### A target basal-plane Drude plasma energy among crystals of three elements

The question is which of 11 crystals of three elements reaches a basal-plane Drude plasma energy of 7.368 eV, with a tolerance of 0.200 eV. r2SCAN calculations in the unnamed plane-wave code test one candidate at a time. Each candidate's Fermi velocity is known from earlier calculations and appears in the following table.

```
candidate         mean Fermi velocity (×10⁵ m/s)
MoGeC2 (R3m)                                 3.3
TiNbC2 (R-3m)                                6.5
NbPtMo2 (P4/mmm)                             5.2
ZrNbC2 (P4/mmm)                              7.1
Sc2AsSe (R-3m)                               5.6
GaNiCu (P3m1)                                5.0
Ti2AlN (R-3m)                                3.5
AlCuPt2 (P3m1)                               6.6
AuPdSn2 (P-3m1)                             10.2
TiMoC (R3m)                                  2.6
TaNbMo (I4mm)                                5.1
```

For crystals of three elements, earlier results show that the basal-plane Drude plasma energy is mostly higher when the Fermi velocity is higher, so the next candidate is chosen with that in mind. Calculated first, Ti2AlN gives a basal-plane Drude plasma energy of 3.771 eV. Since the value is too low, ZrNbC2 follows, with its higher Fermi velocity of 7.1 ×10⁵ m/s. The result is 5.809 eV. By a straight line through the last two results, the target lies at a Fermi velocity of roughly 9.9 ×10⁵ m/s. Next is AuPdSn2 (10.2 ×10⁵ m/s), with a result of 7.339 eV. This crystal is the one that was looked for, so the search ends here.